The density of LiNiClO6 (P312) was to be brought to 3.71 g/cm³, within 0.01 g/cm³, by choice of the biaxial strain in the (11-20) plane. The runs used PBE in VASP 6.6.1. Runs were possible only at the following settings: -1, 0, +1 and +2 %.

The run at 0 % came first and gave 3.65 g/cm³. Because stretching a crystal usually lowers its density and the value so far was too low, the setting -1 % was tried next. It gave 3.71 g/cm³. The result fell within the tolerance, and no further runs were needed.